**Finding the pressure that gives Mo2C (Pbcn) a set volume per atom**

Question: at which pressure does the volume per atom of Mo2C (Pbcn) reach 11.75 Å³, within 0.01 Å³? Answered with LDA calculations in the unnamed code. Calculations can be done at 0, 2.5, 5 and 7.5 GPa only.

Starting at 5 GPa, the result is 11.83 Å³.
The last result is too high, and pressure lowers the volume per atom. The next run therefore uses 7.5 GPa and gives 11.75 Å³.
That is near enough to 11.75 Å³, so the search ends after two runs.